# Search over biaxial strain in the (0001) plane for a target mean nearest-neighbour distance in CaPd4O8 (R-3m)

Calculations with MACE-MPA-0 in MACE 0.3.16 determine at which biaxial strain in the (0001) plane the mean nearest-neighbour distance of CaPd4O8 (R-3m) comes to 2.0923 Å within 0.0020 Å. The available settings are limited to -3, -1.5, 0, +1.5 and +3 %.

We start at 0 % and obtain 2.0997 Å. We know that stretching a crystal usually moves its atoms apart. As the present value is too high, the search continues with -3 % and obtains 2.0852 Å. A linear estimate from the last two runs places the target near -1.5 %. We run the closest available setting, -1.5 %, and obtain 2.0911 Å. This lies within the tolerance of the target, and the search ends here.